## Choosing from crystals of space group F-43m that contain tin by Fermi velocity

Which of 15 crystals of space group F-43m that contain tin has a Fermi velocity of 9.195 ×10⁵ m/s, within 0.300 ×10⁵ m/s? I calculated the Fermi velocity for one candidate at a time, using PBE in GPAW. For each candidate, the mean nearest-neighbour distance is known from previous calculations:

```
candidate  mean nearest-neighbour distance (Å)
AgAu2Sn                                  2.953
Ni2PdSn                                  2.653
MnGaNiSn                                 2.761
MnAlCoSn                                 2.703
Ni2AuSn                                  2.708
MnAlNiSn                                 2.730
MnNiRhSn                                 2.684
CoCuAgSn                                 2.721
LiMgPdSn                                 2.822
MnNiGeSn                                 2.796
MnInNiSn                                 2.873
CoNi2Sn                                  2.571
Au2PdSn                                  2.891
CuAgPdSn                                 2.793
NiAu2Sn                                  2.832
```

In earlier results for crystals of space group F-43m that contain tin, the Fermi velocity was mostly higher where the mean nearest-neighbour distance was larger. I took this as the guide for the search.

For Au2PdSn, the first candidate, the result is 8.838 ×10⁵ m/s. Since the value is too low, the next choice is AgAu2Sn, whose mean nearest-neighbour distance is larger at 2.953 Å. The result is 9.385 ×10⁵ m/s. This crystal is the one being sought, so the search ends after two runs.